The goal is to find the biaxial strain in the (0001) plane at which the minimum direct gap for Al2BP3 (P3m1) comes to 1.29 eV, within 0.01 eV. I ran PBEsol calculations in VASP at several settings. We can only run at -2.4, -1.6, -0.8 and 0 %, which means the closest match among those is the best we can report.

First run: -2.4 %, giving 1.39 eV.

That first value was too high, and because it came from the setting at the edge of the range, there's just one direction left to try. -1.6 % came next and gave 1.33 eV.

From the last two runs, a linear estimate gives about -1.07 %. The next run is at -0.8 %, the closest setting available, and it gives 1.27 eV.

No setting hits the target here. -1.6 % and -0.8 % are neighbours, and 1.29 eV lies between their results, but neither lands within the tolerance. The closest is -0.8 %, with 1.27 eV. A straight line between the two results reaches 1.29 eV at about -1.07 %.